### A search of crystals of space group R3 by lattice parameter a

There are 11 crystals of space group R3 to choose from. The target is a lattice parameter a of 5.494 Å, with a tolerance of 0.060 Å. The candidates are calculated one after another with vdW-DF-cx in SIESTA 5.4.2. The table below shows the known mean atomic mass of each candidate.

| candidate | mean atomic mass (u) |
|---|---|
| NaLiTaNbO6 | 40 |
| Li2BiSbO6 | 44 |
| ScAlGaInO6 | 35 |
| TiIn3O6 | 49 |
| Li2TiWO6 | 34 |
| GaIn3Se6 | 89 |
| ScGa2InO6 | 40 |
| MgCdGeSnO6 | 42 |
| Co4SiGe3 | 60 |
| Mg2HfGeSe6 | 77 |
| Li2WSnO6 | 41 |

We use a trend to guide the search. For crystals of space group R3, earlier results link a higher mean atomic mass to a larger lattice parameter a in most cases.

The first candidate is MgCdGeSnO6. Its lattice parameter a comes out as 5.327 Å. The value lies below the target. A crystal with a higher mean atomic mass is therefore next. This is Li2BiSbO6, at 44 u. The result is 5.444 Å. Li2BiSbO6 meets the target with 5.444 Å. This took two runs.